### Minimum direct gap of K3IO (Pm-3m) as a function of pressure

Target: a minimum direct gap of 2.000 eV (tolerance 0.030 eV) for K3IO (Pm-3m), adjusted through the pressure. Method: r2SCAN, GPAW 26.7.0. The computed settings are restricted to 0, 2, 4 and 6 GPa.

A first run was made at 0 GPa. It gives 1.614 eV. An end setting was used first and its value is too low. Only one side is left to search, and 2 GPa comes next, with 1.818 eV. The last two results, connected by a straight line, meet the target at about 3.8 GPa. At 4 GPa, the closest available setting, the result is 1.990 eV. This meets the target within the tolerance, so the search terminates.

All runs are summarized in the table below, in the sequence in which they were carried out.

```
pressure (GPa)  minimum direct gap (eV)
0                                 1.614
2                                 1.818
4                                 1.990
```